We search 14 crystals of three elements for one whose band gap equals 2.85 eV within 0.30 eV. Each candidate in turn gets a calculation with GLLB-SC in GPAW 26.7.0. PBEsol provides the relaxed crystal structures that these calculations start from.

For every candidate, we already know the mean atomic mass, listed here:

```json
[
  {"candidate": "Zn3WN4", "structure": "Pmn2_1", "mean atomic mass (u)": 54.5},
  {"candidate": "Cs2SnCl6", "structure": "Fm-3m", "mean atomic mass (u)": 66.4},
  {"candidate": "SrPb3Se4", "structure": "Pm-3m", "mean atomic mass (u)": 128.1},
  {"candidate": "In2CdSe4", "structure": "I-4", "mean atomic mass (u)": 94.0},
  {"candidate": "LiAlO2", "structure": "R-3m", "mean atomic mass (u)": 16.5},
  {"candidate": "Cd6SeS5", "structure": "Cm", "mean atomic mass (u)": 76.1},
  {"candidate": "MgSiP2", "structure": "Pna2_1", "mean atomic mass (u)": 28.6},
  {"candidate": "CsCaF3", "structure": "cubic perovskite", "mean atomic mass (u)": 46.0},
  {"candidate": "TaAlO4", "structure": "P2/c", "mean atomic mass (u)": 45.3},
  {"candidate": "Al2InSb3", "structure": "Imm2", "mean atomic mass (u)": 89.0},
  {"candidate": "YGaN2", "structure": "P3m1", "mean atomic mass (u)": 46.7},
  {"candidate": "Cd2HgF6", "structure": "C2/m", "mean atomic mass (u)": 59.9},
  {"candidate": "MgCdSe2", "structure": "P3m1", "mean atomic mass (u)": 73.7},
  {"candidate": "MgCd2Te3", "structure": "P3m1", "mean atomic mass (u)": 105.3}
]
```

Earlier results for crystals of three elements guide the search. In these crystals, the band gap is mostly smaller when the mean atomic mass is higher. A first calculation for Cs2SnCl6 yields 5.00 eV. Too high, so we pick a crystal with a higher mean atomic mass, namely Al2InSb3 at 89.0 u. It yields 1.68 eV. A linear estimate gives a mean atomic mass of about 81.0 u. Cd6SeS5 comes nearest among the remaining candidates, with 76.1 u, and its result is 2.18 eV. The result lies below the target. We therefore turn to MgCdSe2, whose mean atomic mass of 73.7 u is lower, and obtain 2.70 eV. With this result, the search has found the crystal it needs.